Calculations with SevenNet-0 in SevenNet 0.13.0 are used to search 11 crystals of space group C2/m. The target is a transverse speed of sound of 1.98 km/s, with a tolerance of 0.09 km/s. One candidate is calculated at a time. The table below gives the volume per atom of each candidate, taken from earlier calculations.

| candidate | volume per atom (Å³) |
|---|---|
| Zr5C2N3 | 12.68 |
| Ti3CrN4 | 9.38 |
| Hf5NbN6 | 11.63 |
| Fe3Ni2 | 11.35 |
| NaBiO3 | 15.80 |
| Co3Pd2 | 13.00 |
| HfGeO4 | 13.10 |
| Cs2AgAuO2 | 31.85 |
| Ga2In2SiO8 | 12.50 |
| Fe3Ni4 | 11.02 |
| HfTa2W4N7 | 10.66 |

For crystals of space group C2/m, earlier results indicate that the volume per atom and the transverse speed of sound tend to move in opposite directions. This informs which candidate to try.

The search starts with HfGeO4, which gives 2.47 km/s. The value is too high. A larger volume per atom is called for, so NaBiO3 comes next (15.80 Å³). The result is 2.03 km/s. This crystal meets the requirement, and the search ends.